## Finding the biaxial strain in the (010) plane that gives ZrHfO4 (Pc) a chosen minimum direct gap

At which biaxial strain in the (010) plane does the minimum direct gap of ZrHfO4 (Pc) equal 4.036 eV, within 0.010 eV? Calculations with PBE in CP2K 2026.2 settle it. Before these calculations, the structures had been relaxed with PBEsol. Only -1, 0, +1 and +2 % can be used. Other settings are not available for runs.

At 0 %, the first calculation gives 4.234 eV.

The value is above the target. One run does not show which way to go. So a second run is made at +2 %, giving 4.032 eV.

The target is met. The search ends here, after two runs.

Interpolated between the runs, the value would be exactly 4.036 eV at about +1.96 %.